We search 16 crystals of space group I4/mmm that contain germanium for a density of 10.612 g/cm³, within 0.300 g/cm³, calculating one candidate at a time with HSE06 in the unnamed code. The mean atomic mass of each candidate is already known and is listed below.

```
candidate    mean atomic mass (u)
Cu3Ge                        65.8
HfTaGe                      144.0
Sc2FeGe2Sn4                  85.1
Sc2Ga4FeGe2                  63.3
SrPd2Ge2                     89.1
Ba2GeO4                      58.8
W3Ge4                       120.3
VCo2Ge2                      62.8
WGe2                        109.7
CoGe2                        68.1
MoGe2                        80.4
NbGe2                        79.4
SrCu2Ge2                     72.0
Sc2Zn4FeGe2                  61.4
TaVGe                       101.5
SrNi2Ge2                     70.1
```

The choice is guided by earlier results for crystals of space group I4/mmm that contain germanium, in which a higher mean atomic mass mostly coincides with a higher density. The first candidate is MoGe2, with a density of 8.998 g/cm³. This is too low, so a crystal with a higher mean atomic mass is next: TaVGe, with a mean atomic mass of 101.5 u. It gives 10.538 g/cm³. The target of 10.612 g/cm³ is met by TaVGe, with 10.538 g/cm³. The search took two runs.